Consider BaSrHfSnO6 (P4_2/mmc). Calculations with PBEsol in VASP are used to find the biaxial strain in the (001) plane at which its volume per atom equals 13.02 Å³, to within 0.04 Å³. In this exercise the calculations can be carried out only at the settings -4.5, -3, -1.5 and 0 %, so the answer must be chosen from among these values.

The first run, at -3 %, gives 13.31 Å³.

At this stage the value is too high. It is known that stretching a crystal usually gives it more volume, and so the setting -4.5 % should bring the value closer to the target. The run gives 13.03 Å³.

The result lies within the tolerance, and the search for 13.02 Å³ is complete after two runs.